Target: elastic constant C13 of 18 GPa, tolerance 1 GPa. Candidates: 10 crystals that contain lead. Method: PET-MAD-S 1.6. Program: UPET. Calculations are made one candidate at a time.

Values of volume per atom for all candidates are available from earlier calculations and are given in the table.

```
candidate   structure  volume per atom (Å³)
Si4GePb          P3m1                 23.71
CdPbAs2         P-4m2                 29.91
Cu2GePbSe4        I-4                 25.36
HgSnPb2Te4     P4/mmm                 33.01
Si3Ge5Pb2         R3m                 25.37
ZnPbS2           P3m1                 26.28
Ge5Pb           I-4m2                 25.99
CdPbP2          I-42d                 27.01
SiPbC2         P6_3mc                 14.16
SnPbSeS          P3m1                 28.51
```

For crystals that contain lead, earlier results indicate that volume per atom and elastic constant C13 mostly move in opposite directions: a larger volume per atom goes with a lower elastic constant C13. This relation is used to select candidates.

1. Starting with Ge5Pb, the calculation yields an elastic constant C13 of 40 GPa.
2. The value is too high. HgSnPb2Te4, with its larger volume per atom of 33.01 Å³, is calculated next and yields 18 GPa.

This crystal is the one sought, and the search ends.